The aim is to find the pressure at which Mg2ZnC3N6 (C2/m) has a mean nearest-neighbour distance of 1.460 Å, to within 0.002 Å. The runs use MACE-MPA-0 in MACE 0.3.16. The settings available for the runs are 0, 4, 8 and 16 GPa, and no others.

First setting: 0 GPa. Result: 1.485 Å.

So far the result is too high. We know that pressure usually brings the atoms closer together, so the next run uses 4 GPa. It gives 1.474 Å.

The linear estimate from the last two runs puts the target near 9.1 GPa. We run at 8 GPa, the closest setting available, and get 1.459 Å.

The result matches the target within the tolerance, so we stop here.